In this protocol the share of Zn replaced by Ca is varied until the mean nearest-neighbour distance of Hf4Zn3SnO12 (Im-3), calculated with PBEsol in Quantum ESPRESSO, matches 2.1093 Å within 0.0040 Å. The setup permits computations at 0, 33.3, 66.7 and 100 %, and no further settings are included in the series.

At 33.3 %, the starting point of the search, the result is 2.0914 Å. The first value is below the target, and to learn which direction to take, we perform a second run at 66.7 %, where the result is 2.1119 Å. The target of 2.1093 Å is thus met within the tolerance, which concludes the search.